Finding the pressure that gives Si4GeSnO12 (C2) a chosen lattice parameter b

This search concerns Si4GeSnO12 (C2). We want its lattice parameter b to come to 4.71 Å, within 0.01 Å, by choosing the pressure. Each setting is calculated with PET-OMat-S+D3(BJ) in UPET. Settings in between cannot be run. The allowed settings are 0, 2, 4 and 8 GPa.

A first run at 0 GPa gives 4.88 Å.

So far the result is too high. Since pressure usually shortens the lattice parameters, we move to 2 GPa. The result is 4.79 Å.

A linear estimate from the last two runs points to about 3.8 GPa. We take the nearest setting, 4 GPa. The result is 4.71 Å.

This value is close enough to the target. No further runs are needed.